# Searching crystals of two elements for a target volume per atom

We searched 16 crystals of two elements for a volume per atom of 13.15 Å³ (tolerance 0.70 Å³), calculating one candidate after another with PBE+D3(BJ) in the unnamed plane-wave code. The mean atomic mass is already known for each candidate:

```
candidate           mean atomic mass (u)
RhRu3 (Cu3Au type)                 101.5
CaSe2 (I4/mmm)                      66.0
ZrS2 (P2_1/c)                       51.8
PtTe2 (CdI2 type)                  150.1
Se2S (C2)                           63.3
PbF4 (I4/mmm)                       56.6
NbO2 (P6_3/mmc)                     41.6
Nb2O5 (P2_1/m)                      38.0
In2Se3 (Pnma)                       93.3
AgO2 (Cmcm)                         46.6
BiI (P6_3/mmc)                     167.9
VS2 (Pa-3)                          38.4
MoN (I4/mmm)                        55.0
Bi3Se4 (R-3m)                      134.7
HfO2 (CdI2 type)                    70.2
Ti2W3 (Fmmm)                       129.5
```

Among earlier results for crystals of two elements, those with a higher mean atomic mass mostly have a larger volume per atom, which guides the choice here.

Starting with BiI, we obtain 45.69 Å³. Above the target, hence a lower mean atomic mass: VS2, with 38.4 u, gives 16.25 Å³. The value is too high, so the next candidate, Nb2O5, has a lower mean atomic mass (38.0 u). It yields 12.91 Å³. That identifies the crystal sought, and no further candidates are needed.